The target is a minimum direct gap of 0.756 eV, within 0.030 eV, among 8 crystals that contain tin. Each candidate is calculated in turn with PBEsol+D3(BJ), using SIESTA. The geometries used here come from an earlier relaxation with PBE.

The table lists the candidates with their known mean atomic masses.

| candidate | structure | mean atomic mass (u) |
|---|---|---|
| BaAg2SnS4 | I222 | 75 |
| GeSnO4 | Pmn2_1 | 43 |
| Si7SnC8 | P3m1 | 26 |
| Cs2SnPbI6 | P4/mmm | 135 |
| Rb2SnPbI6 | P4/mmm | 126 |
| K2SnPbI6 | P4/mmm | 117 |
| SnSiO4 | P-42_1m | 35 |
| Tl2SnPbI6 | P4/mmm | 150 |

Earlier results for crystals that contain tin show that those with a higher mean atomic mass mostly have a smaller minimum direct gap. This guides the choice among the candidates.

BaAg2SnS4 comes first. Its minimum direct gap is 0.945 eV. Too high a value calls for a higher mean atomic mass. The candidate K2SnPbI6, with 117 u, is calculated next and gives 0.742 eV. This crystal matches the target of 0.756 eV and is the one that was looked for. The search ends after two runs.